### Among crystals that contain silicon, one crystal with the wanted bulk modulus

This search covers 13 crystals that contain silicon. The target is a bulk modulus of 49.1 GPa, within 6.0 GPa, calculated with PBE in CP2K for one candidate at a time.

Values of formation energy from prior calculations are available for all candidates:

```
candidate      structure  formation energy (eV/atom)
SiGe4Sn             P3m1                       0.070
TiSi2Ge4Sn         P-42m                       0.209
SiGe2Pb            F-43m                       0.232
Pd2Si       antifluorite                      −0.584
CdSiAs2            I-42d                      −0.131
Si2N2O              Imm2                      −1.578
TiPdSi2           Pmn2_1                      −0.487
SrSi2          CdI2 type                      −0.317
MoSiO4              Cmmm                      −2.108
HfSiGeSnO8          Cmm2                      −2.150
TiSi3Ge4           P-43m                       0.229
SiGe                Pmma                       0.019
SiGe2             Pmn2_1                       0.036
```

The choice is guided by earlier results for crystals that contain silicon: in these, a higher formation energy mostly accompanies a lower bulk modulus.

First, TiSi3Ge4 is calculated, giving 66.4 GPa. The value lies above the target. The next candidate has a higher formation energy: SiGe2Pb, at 0.232 eV/atom, which gives 46.5 GPa. This crystal fulfils the requirement. No further candidates are examined.